# Selecting from crystals that contain gallium by band gap

There are 9 crystals that contain gallium to choose from. The aim is a band gap of 0.95 eV, within 0.03 eV. Candidates are calculated one after the other with HSE06 in PySCF. The geometries were not relaxed with the same method. They had been relaxed with r2SCAN+D3(BJ) in advance.

Each candidate is listed with its mean atomic mass, which is known beforehand.

```json
[
  {"candidate": "GaIn3S4 (P3m1)", "mean atomic mass (u)": 67.8},
  {"candidate": "Ga3InTe4 (P3m1)", "mean atomic mass (u)": 104.3},
  {"candidate": "GaIn3Se3S (P3m1)", "mean atomic mass (u)": 85.4},
  {"candidate": "Ga3InS4 (P3m1)", "mean atomic mass (u)": 56.5},
  {"candidate": "GaIn3Te4 (P3m1)", "mean atomic mass (u)": 115.6},
  {"candidate": "Ga3InSe4 (P3m1)", "mean atomic mass (u)": 80.0},
  {"candidate": "GaIn3Se4 (P3m1)", "mean atomic mass (u)": 91.3},
  {"candidate": "AlGaIn2Te4 (P3m1)", "mean atomic mass (u)": 104.6},
  {"candidate": "GaInTe2 (P-6m2)", "mean atomic mass (u)": 109.9}
]
```

We draw on earlier results for crystals that contain gallium. In these, a higher mean atomic mass usually comes with a smaller band gap. The search is guided accordingly. The first candidate is Ga3InTe4. Its band gap comes out as 0.90 eV. This is too low. The next candidate should have a lower mean atomic mass. We take GaIn3Se3S, with a mean atomic mass of 85.4 u. It gives 1.16 eV. The value is too high. A higher mean atomic mass is called for, so GaIn3Se4 comes next (91.3 u). The result is 0.97 eV. The search is complete after three runs. This is the crystal sought.